Matching a target mean nearest-neighbour distance within crystals that contain potassium

The aim is to find, among 9 crystals that contain potassium, a crystal whose mean nearest-neighbour distance is within 0.050 Å of 2.703 Å. Each candidate is calculated in turn with PBE+D3(BJ) in ABINIT 10.8.3. Known values of mean atomic mass for the candidates are given below.

```
candidate  structure  mean atomic mass (u)
K4I3Cl         Pm-3m                  71.6
K2AlF5        P4/mmm                  25.0
K4ICl3         Pm-3m                  48.7
KBr        rock salt                  59.5
KAlAgF5         Pmmm                  33.6
K2CaH2Br2     P4/mmm                  40.0
K2CaH2Cl2     P4/mmm                  27.3
KClO3            R3m                  24.5
K2CaH2I2      P4/mmm                  53.4
```

Previous results for crystals that contain potassium link a higher mean atomic mass mostly to a larger mean nearest-neighbour distance, and the choice is based on this.

First, KAlAgF5 is calculated, giving 2.053 Å. A higher mean atomic mass should raise the result, so K2CaH2I2 (53.4 u) is calculated next, giving 2.779 Å. A straight line through the last two results puts the target at a mean atomic mass of about 51.3 u. Of those left, K4ICl3 (48.7 u) comes nearest and gives 3.254 Å. The result for K4ICl3 runs against the rule of thumb and lies further from the target, so more than the mean atomic mass matters. We continue. Since the result is too high, we turn to a lower mean atomic mass and take K2CaH2Br2 (40.0 u). It gives 2.688 Å. The search therefore ends here, with this crystal as the one sought.